Solution: choosing one of the crystals that contain yttrium by its maximum zone-centre phonon frequency without LO shift

Problem: which of 12 crystals that contain yttrium has a maximum zone-centre phonon frequency without LO shift of 681.83 cm⁻¹, within 10.00 cm⁻¹? I calculate the maximum zone-centre phonon frequency without LO shift with PET-OMat-S in UPET, one candidate at a time. Known in advance is the mean atomic mass of each candidate, as follows.

| candidate | structure | mean atomic mass (u) |
|---|---|---|
| Y2ScGaN4 | R-3m | 43.56 |
| Y2Sc5AlN8 | C222 | 33.85 |
| YAl7N8 | P4/mmm | 24.36 |
| YSc2GaN4 | I-4m2 | 38.07 |
| YSc2GaN4 | I4/mmm | 38.07 |
| YReSi | P4/nmm | 101.07 |
| Y5P2N3 | R-3m | 54.85 |
| YScMn2O6 | P-3m1 | 33.97 |
| LaYAl2Si2 | Imm2 | 56.32 |
| LiY3Mg2Pd2 | R-3m | 66.89 |
| LiY2MgNi | Cmmm | 53.55 |
| YMg3Si2 | P6/mmm | 36.33 |

Among crystals that contain yttrium, a higher mean atomic mass has mostly gone with a lower maximum zone-centre phonon frequency without LO shift in earlier results, and this guides my choice. I start with LiY2MgNi, whose maximum zone-centre phonon frequency without LO shift comes out as 377.16 cm⁻¹. To bring the value up I need a lower mean atomic mass, so I calculate YAl7N8 (24.36 u) and find 861.93 cm⁻¹. A straight line through the last two results puts the target at a mean atomic mass of about 35.20 u. Of the crystals left, YMg3Si2 comes nearest (36.33 u), and it gives 397.09 cm⁻¹. The straight line through the last two results crosses the target at a mean atomic mass of about 29.00 u. I therefore calculate Y2Sc5AlN8 (33.85 u), which gives 688.82 cm⁻¹. This crystal is the answer, and I need no further candidates.